Which of 16 zinc vacancies has a defect formation energy of 2.6 eV, within a tolerance of 0.2 eV? To answer this, the defect formation energy is computed for each candidate in turn with SevenNet-l3i5+D3(BJ) in SevenNet. Previous calculations have established the outward shift of the neighbours of each candidate, and these values are summarized in the table.

```json
[
  {"candidate": "Zn6Te3Se2S", "crystal structure": "Pm", "defect": "Zn vacancy (site 3 of 6), cell of 23 atoms", "mean outward shift of neighbours (Å)": -0.3},
  {"candidate": "Zn4Hg2SeS5", "crystal structure": "R3m", "defect": "Zn vacancy (site 1 of 4), cell of 35 atoms", "mean outward shift of neighbours (Å)": -0.3},
  {"candidate": "ZnSiN2", "crystal structure": "P3m1", "defect": "Zn vacancy, cell of 35 atoms", "mean outward shift of neighbours (Å)": -0.1},
  {"candidate": "Zn3HgS4", "crystal structure": "P-4m2", "defect": "Zn vacancy (site 1 of 2), +1.2% biaxial strain in the (001) plane, cell of 31 atoms", "mean outward shift of neighbours (Å)": -0.2},
  {"candidate": "ZnAl2Se4", "crystal structure": "I-4", "defect": "Zn vacancy, cell of 34 atoms", "mean outward shift of neighbours (Å)": -0.2},
  {"candidate": "MgZn4O5", "crystal structure": "Cm", "defect": "Zn vacancy (site 3 of 4), cell of 29 atoms", "mean outward shift of neighbours (Å)": 0.2},
  {"candidate": "ZnGa2O4", "crystal structure": "spinel", "defect": "Zn vacancy, cell of 27 atoms", "mean outward shift of neighbours (Å)": 0.1},
  {"candidate": "Mg2ZnCdO4", "crystal structure": "Pmm2", "defect": "Zn vacancy, cell of 31 atoms", "mean outward shift of neighbours (Å)": 0.2},
  {"candidate": "ZnN2O6", "crystal structure": "Pa-3", "defect": "Zn vacancy, cell of 35 atoms", "mean outward shift of neighbours (Å)": 0.1},
  {"candidate": "MgZnO2", "crystal structure": "P-4m2", "defect": "Zn vacancy, cell of 31 atoms", "mean outward shift of neighbours (Å)": 0.2},
  {"candidate": "Zn2Al3GaO8", "crystal structure": "R-3m", "defect": "Zn vacancy, cell of 27 atoms", "mean outward shift of neighbours (Å)": 0.1},
  {"candidate": "ZnIn2S4", "crystal structure": "R3m", "defect": "Zn vacancy, cell of 27 atoms", "mean outward shift of neighbours (Å)": -0.1},
  {"candidate": "ZnO", "crystal structure": "zinc blende", "defect": "Zn vacancy, cell of 31 atoms", "mean outward shift of neighbours (Å)": 0.2},
  {"candidate": "Zn2CdS3", "crystal structure": "R3", "defect": "Zn vacancy (site 2 of 2), cell of 23 atoms", "mean outward shift of neighbours (Å)": -0.2},
  {"candidate": "Mg3ZnS3O", "crystal structure": "Amm2", "defect": "Zn vacancy, cell of 31 atoms", "mean outward shift of neighbours (Å)": 0.0},
  {"candidate": "Zn2TeSe", "crystal structure": "R3m", "defect": "Zn vacancy (next to 1 Se and 3 Te), cell of 27 atoms", "mean outward shift of neighbours (Å)": -0.3}
]
```

Earlier results for zinc vacancies show that those with a larger outward shift of the neighbours mostly have a higher defect formation energy, and this tendency guides the choice of candidates. The first candidate is the Zn vacancy in ZnSiN2, and its defect formation energy comes out at 3.6 eV. As the result is too high, the Zn vacancy in ZnAl2Se4 is chosen next, its outward shift of the neighbours of -0.2 Å being smaller. It produces 2.6 eV. Accordingly, this is the crystal sought, and no further candidates need to be examined.